### Minimum direct gap of In5As2P3 (R3m) as a function of pressure

For In5As2P3 (R3m), the pressure is sought at which the minimum direct gap equals 1.03 eV to within 0.02 eV. Each run uses r2SCAN+rVV10 in VASP. The geometries were taken from an earlier relaxation with PBEsol. Calculations are available only at 0, 1.5, 3 and 6 GPa.

The search begins at 0 GPa, with a result of 0.59 eV. With the extreme setting already giving too low a value, only settings in one direction are left to test. Next is 1.5 GPa, with a result of 0.72 eV. A straight line through the last two runs reaches the target at about 5.1 GPa. The nearest available setting is 6 GPa, which gives 1.03 eV. This run is within the tolerance, and the search concludes after three runs.